The aim is to find the biaxial strain in the (010) plane at which the minimum direct gap of NaHO (P2_1/m) comes to 5.86 eV, within 0.01 eV, using G0W0@PBE calculations in VASP. All calculations start from structures relaxed with PBEsol. The accessible settings are limited to 0, +0.75, +1.5 and +2.25 %, and no intermediate values can be run.

Starting at +1.5 %, the result is 5.79 eV. A second run at +0.75 % is needed, as the value is too low and one point does not show the direction. It gives 5.86 eV. This is within the tolerance of the target, and the search ends.